### A crystal with the wanted band gap among crystals that contain indium

Here is how I searched 16 crystals that contain indium for a band gap of 1.74 eV, within 0.06 eV. The runs used PW91 in Quantum ESPRESSO 7.5, one candidate at a time. All crystal structures come from an earlier relaxation with PBEsol. For guidance I used the mean atomic mass, which is known for all of them:

```
candidate  structure  mean atomic mass (u)
GaInN2        P4/mmm                 53.14
In3BN4          P3m1                 51.41
InBN2            R3m                 38.41
AlGaInAs3         Cm                 72.72
Al4GaInP6       C222                 39.86
InAuP2           R3m                 93.43
MgIn2Pb     P6_3/mmc                115.29
ScAlInN3        P3m1                 38.13
ZnIn2O4       spinel                 51.29
InAu2Pd       P4/mmm                153.79
AlIn3P4         P3m1                 61.92
ScInN2         P-4m2                 46.95
In4Sb3P         Pmm2                106.94
InAlN2          P3m1                 42.45
Ga2InSb3          Cm                103.26
AlIn3Bi4        P3m1                150.92
```

I chose by mean atomic mass. In earlier results for crystals that contain indium, crystals with a higher mean atomic mass mostly have a smaller band gap. First up was GaInN2. The result was 0.00 eV. That falls short. A crystal with a lower mean atomic mass should help, so I ran ScAlInN3, whose mean atomic mass is 38.13 u. It gave 1.71 eV. This one fits, so I stopped here.